For ScAlGaN3 (I4mm), the question is which biaxial strain in the (001) plane gives a volume per atom of 9.27 Å³, to within 0.02 Å³. It is answered with LDA calculations in CP2K. The choice of setting is confined to -3, -2, -1 and 0 %.

The search starts at 0 %, which gives 9.53 Å³. With the result too high and given that stretching a crystal usually gives it more volume, the search moves to −1 %: 9.42 Å³. Drawing a straight line through the last two results gives about −2.4 %, so the next run is at −2 %, the nearest setting. It gives 9.32 Å³. The last step helped but did not reach the target. The next run, at −3 %, gives 9.23 Å³. No setting meets the target. −3 % and −2 % are neighbours, and 9.27 Å³ lies between their results, but neither is within the tolerance. The closest is −3 %, at 9.23 Å³. A straight line between the two reaches 9.27 Å³ at about −2.6 %.

Each run mentioned above appears in the following table, earliest first.

| strain (%) | volume per atom (Å³) |
|---|---|
| 0 | 9.53 |
| −1 | 9.42 |
| −2 | 9.32 |
| −3 | 9.23 |